This section searches 9 crystals with the zinc-blende structure for one with a minimum direct gap of 1.046 eV, to within 0.100 eV. Candidates are calculated one at a time with LDA in GPAW. The crystal structures were not relaxed with the method used for the properties but, in a preceding step, with r2SCAN. Each candidate's mean atomic mass is known from the outset and is listed below.

| candidate | mean atomic mass (u) |
|---|---|
| BAs | 43 |
| BP | 21 |
| AlAs | 51 |
| AlP | 29 |
| CdSe | 96 |
| BeS | 21 |
| GaP | 50 |
| ZnO | 41 |
| CuI | 95 |

Earlier results for crystals with the zinc-blende structure indicate that a higher mean atomic mass mostly goes together with a smaller minimum direct gap. The choice of candidates was based on this.

The first candidate is BP, and its minimum direct gap comes out as 3.438 eV.

Since the result lies above the target, the next candidate should have a higher mean atomic mass. This is GaP, with 50 u, and its calculation gives 1.677 eV.

A straight line through the last two results puts the target at a mean atomic mass of about 60 u. Of the remaining candidates, AlAs comes nearest, with 51 u, and it gives 1.788 eV.

The calculation for AlAs departs from the expected trend and moves away from the target. This indicates that other factors besides the mean atomic mass play a part. The search continues with the remaining candidates. Since the result lies above the target, the next candidate should have a higher mean atomic mass. This is CuI, with 95 u, and its calculation gives 1.010 eV.

Since this lies within the tolerance, the crystal in question is the one sought, and the search stops after four runs.